For LaYH6O6 (P-6), the question is which biaxial strain in the (0001) plane brings the volume per atom to 9.09 Å³, within 0.03 Å³. Runs with r2SCAN in VASP settle it. Only a discrete set of settings can be examined here, namely -2.4, -1.2, 0, +1.2 and +2.4 %.

At +1.2 %, the starting point, the result is 9.50 Å³. It helps here to recall that stretching a crystal usually gives it more volume. The value obtained so far is too high, so the next run uses -1.2 %, on the side this indicates, and yields 9.21 Å³. A straight line through the last two points meets the target at about -2.2 %. The nearest available setting, -2.4 %, yields 9.07 Å³. The target of 9.09 Å³ is thus met within the tolerance, and the search ends.

All runs discussed so far are collected in the following table, in the order in which they were carried out.

| strain (%) | volume per atom (Å³) |
|---|---|
| 1.2 | 9.50 |
| -1.2 | 9.21 |
| -2.4 | 9.07 |